Finding the right biaxial strain in the (10-10) plane for a chosen in-plane stress in Mg2TiSiO6 (R3)

We look for the biaxial strain in the (10-10) plane that gives Mg2TiSiO6 (R3) an in-plane stress of -6.387 GPa, within 0.600 GPa. Each run is a PET-MAD-S 1.6 calculation in UPET. Runs were possible at a fixed set of settings only. These were -1.6, -0.8, +0.8 and +1.6 %.

We start at -0.8 %. The result is -2.876 GPa. It is known that more stretching needs more tensile stress. With the value too high, the search turns to -1.6 %. The result there is -5.984 GPa. That is within the tolerance, and the search ends.